Sought here is the strain along [100] under uniaxial stress at which CoRu3Si4 (Pm) attains a volume per atom of 13.26 Å³, within 0.01 Å³, as calculated with PBE in VASP. Runs are restricted to -1.5, -0.75, 0, +0.75 and +1.5 %, and no intermediate settings can be computed.

A first run at 0 % results in 13.22 Å³. So far the value is too low. Since stretching a crystal usually gives it more volume, the next setting lies on the side that corrects this, and +1.5 % gives 13.29 Å³. From a linear estimate through the last two runs, the target lies at about +0.86 %. The closest setting, +0.75 %, gives 13.26 Å³. The target of 13.26 Å³ is met within the tolerance, and no further runs are needed.